Adjustment of biaxial strain in the (001) plane to set the volume per atom of MgTiO3 (C2/m)

Question: at which biaxial strain in the (001) plane does the volume per atom of MgTiO3 (C2/m) reach 11.76 Å³, within 0.02 Å³? The answer is obtained from rigid-ion Morse calculations in LAMMPS. Calculations are available only at 0, +1, +2 and +3 %.

The search begins at 0 % with a result of 11.41 Å³. It is known that stretching a crystal usually gives it more volume. As the value so far is too low, the search continued with +2 %. The result was 11.63 Å³. A straight line through the last two runs reaches the target at about +3.2 %. The nearest available setting is +3 %, which gives 11.77 Å³. This meets the target within the tolerance. No further runs were made.